The share of Ag replaced by Cu at which Ag4SO (P-43m) attains a volume per atom of 22.3 Å³, within 0.3 Å³, is sought through calculations with PBE+U in VASP. The runs are restricted to 0, 25, 50 and 100 %.

The search starts at 50 %, with 19.1 Å³. To learn which way raises the value, which is too low, a second run at 25 % follows, with 20.6 Å³. Continuing in the same direction to 0 % gives 22.2 Å³. As this lies within the tolerance, no further runs are needed. The search took three runs.

The table below gives every run in sequence.

```
share replaced (%)  volume per atom (Å³)
50                                  19.1
25                                  20.6
0                                   22.2
```